**Pressure as a control on the density of Ga4As3P (P3m1)**

At which pressure would the density of Ga4As3P (P3m1) come to 4.768 g/cm³, within 0.020 g/cm³? We answered this with PBE runs in CP2K. The available runs covered 0, 1.5, 3, 4.5 and 6 GPa and no other settings.

The first run, at 3 GPa, gave 4.990 g/cm³.

The value was too high. Since pressure raises the density, the next run used 1.5 GPa, which gave 4.888 g/cm³.

A linear estimate from the last two runs put the target near -0.3 GPa, so we ran at 0 GPa, the closest setting available. It gave 4.780 g/cm³.

It was within the tolerance, so the search stopped there.